Which of 14 crystals of space group P4/mmm that contain oxygen has a volume per atom of 15.6 Å³, within 0.2 Å³, is determined with SevenNet-l3i5 in SevenNet, the volume per atom being calculated for one candidate at a time. The table below gives the mean atomic mass, which is known beforehand for each candidate.

\begin{tabular}{lr}
\hline
candidate & mean atomic mass (u) \\
\hline
SrZrTi2O6 & 37.1 \\
ZrHfCd2O6 & 59.1 \\
Sr3Fe2CuO6 & 44.5 \\
BaCa2PbO & 88.1 \\
K2BiSbO6 & 50.5 \\
TaO2F & 58.0 \\
TiPbSO2 & 63.8 \\
Sr3HfSn2O9 & 54.9 \\
La3TiAl2O9 & 44.2 \\
YScAl2O6 & 28.4 \\
CaCuO2 & 33.9 \\
Sr2NbSnO6 & 48.3 \\
LiZr2BiO6 & 49.4 \\
LiGaO2 & 27.2 \\
\hline
\end{tabular}

Earlier results for crystals of space group P4/mmm that contain oxygen indicate that a higher mean atomic mass mostly comes with a larger volume per atom, and the candidates are chosen with this in mind.

The first candidate is SrZrTi2O6, for which a volume per atom of 11.7 Å³ is obtained. The result falls short of the target, and a candidate with a higher mean atomic mass is therefore chosen, namely K2BiSbO6 (50.5 u). It yields 14.4 Å³. A mean atomic mass of about 56.5 u is estimated for the target by a straight line through the last two points. TaO2F, with 58.0 u, comes nearest and yields 15.5 Å³. The crystal sought is thus found after three runs.